Screening crystals that contain cobalt by Debye temperature: a guide for beginners

Our question is which of 14 crystals that contain cobalt has a Debye temperature of 330.61 K, allowing a tolerance of 4.00 K. We calculate the Debye temperature with EAM in LAMMPS, one candidate after another.

For each candidate the mean atomic mass is known in advance, as the following table shows.

```
candidate    structure  mean atomic mass (u)
Fe6Co2Ni3Pt         Pm                 68.67
Co3Ni2Ag         P-3m1                 67.01
Co2Ni4Pd          R-3m                 65.58
Co3Ni3Pd4           Cm                 77.86
CoCu            P4/mmm                 61.24
Fe7Co4Ni3           Pm                 57.34
Fe2CoNi           Pmmm                 57.33
Co2CuPt             Cm                 94.12
Co3Ni4Ag          P2/m                 64.93
FeCoNiPd          P2/m                 69.97
CoNiPd2           Pmm2                 82.62
Co2AgPd          P-6m2                 83.04
CoCu           WC type                 61.24
Fe2CoNi4Pd        Pmmm                 63.98
```

A helpful pattern comes from earlier results for crystals that contain cobalt: when the mean atomic mass is higher, the Debye temperature is mostly lower. We use this to decide where to look.

Our first choice is CoCu (P4/mmm). Its Debye temperature turns out to be 389.91 K. Since the result is too high, the next candidate should have a higher mean atomic mass. CoNiPd2, at 82.62 u, gives 311.93 K. A linear estimate from the last two results gives a mean atomic mass of about 77.50 u. The closest remaining candidate is Co3Ni3Pd4, at 77.86 u. The result is 301.76 K. Contrary to the rule, Co3Ni3Pd4 takes us further from the target. Clearly the mean atomic mass alone does not decide the outcome, so we carry on. Since the result is too low, the next candidate should have a lower mean atomic mass. Fe6Co2Ni3Pt, at 68.67 u, gives 309.70 K. To bring the value up toward the target, we pick a crystal with a lower mean atomic mass, namely Fe2CoNi4Pd with 63.98 u. It yields 362.40 K. Estimate by straight line: mean atomic mass ≈ 66.81 u. Next Co3Ni2Ag (67.01 u): 330.26 K. We have found a suitable crystal: Co3Ni2Ag, with 330.26 K, after six runs in total.